**Selecting from crystals that contain tellurium by density**

The density is to be 7.9 g/cm³, within 0.1 g/cm³, for one of 12 crystals that contain tellurium. Candidates are calculated singly with r2SCAN+rVV10, using VASP.

The candidates are listed below with their mean atomic mass, which is known beforehand.

| candidate | mean atomic mass (u) |
|---|---|
| Ti4Te7Se (Pm) | 96.97 |
| TiWTeSe3 (P-3m1) | 99.37 |
| HfTeS (P-6m2) | 112.72 |
| Ge2BiSbTe5 (P3m1) | 123.78 |
| As4Te3S3 (Cm) | 77.87 |
| HgTe (P3_121) | 164.09 |
| NbW2MoTe8 (P-6m2) | 131.44 |
| GeSnSb2Te5 (R3m) | 119.21 |
| WTe2 (R3m) | 146.35 |
| HfMoTeSe3 (P3m1) | 106.49 |
| Zr2Te3Se (P3m1) | 107.37 |
| Bi3SbTe4S2 (Cm) | 132.32 |

We are guided by earlier results for crystals that contain tellurium: where the mean atomic mass is higher, the density is mostly higher as well.

The calculation for Zr2Te3Se, taken first, gives 6.0 g/cm³. Below target, so the next candidate has a higher mean atomic mass. This is WTe2, at 146.35 u, giving 9.4 g/cm³. From the last two results, a straight line places the target at about 129.15 u in mean atomic mass. We take NbW2MoTe8 (131.44 u) and obtain 8.3 g/cm³. A straight line through the last two results puts the target at a mean atomic mass of about 126.02 u. Of those left, Ge2BiSbTe5 is nearest (123.78 u) and gives 6.7 g/cm³. Conclusion: the search, which took four runs, did not turn up a suitable crystal. By the guiding rule and the values obtained, the mean atomic mass ought to lie between 123.78 u and 131.44 u. No untried candidate is in that range. The result nearest to it came from NbW2MoTe8, at 8.3 g/cm³.